This memo records a search for the pressure at which PdPtSe4 (P2_1/c) has a lattice parameter a of 5.8903 Å, within 0.0070 Å, using rev-vdW-DF2 in VASP. Runs are available only at the following settings: 0, 0.5, 1, 1.5 and 2 GPa.

The first run, at 0 GPa, gives 5.7873 Å. The first run used an end setting of the range and the result was too low. Only settings on one side remain. The next run uses 1 GPa, which gives 5.8714 Å. Continuing in the same direction, the run at 1.5 GPa gives 5.8882 Å. The target of 5.8903 Å is met within tolerance, and the search stops here.